**Finding the pressure that gives WS3 (P-42_1m) a set minimum direct gap**

At which pressure does the minimum direct gap of WS3 (P-42_1m) come to 0.89 eV, within 0.03 eV? We find out with optB88-vdW in CP2K. We can run the calculation only at 0, 0.5, 1 and 2 GPa.

We start at 0 GPa. The result is 1.20 eV.
The first run used a setting at one end of the range and gave a value that is too high. Only settings on one side remain. The next run therefore uses 1 GPa, which gives 0.90 eV.
That is close enough to 0.89 eV, and we stop here after two runs.